The aim of this search is to find the pressure at which the minimum direct gap of MgGeO3 (R-3) reaches 6.44 eV, within 0.03 eV. The question is answered with HSE06@PBE calculations in GPAW 26.7.0. The crystal structures used here had been relaxed beforehand with PBEsol. Runs can be carried out only at 0, 4, 8 and 12 GPa, so the answer has to be found among these settings.

The first calculation, at 0 GPa, gives 5.83 eV. The search began at one of the two extreme settings, and the value obtained there was too low. This leaves only the settings on a single side as options, and 4 GPa was run next. It gave 6.04 eV. Drawing a straight line through the last two runs places the target near 11.6 GPa. The closest setting that can be used is 12 GPa, and there the result is 6.42 eV. With this result the target of 6.44 eV is met within the tolerance, and the search ends.

All runs described in this section appear in the following table, listed in the sequence in which they were made.

```
pressure (GPa),minimum direct gap (eV)
0,5.83
4,6.04
12,6.42
```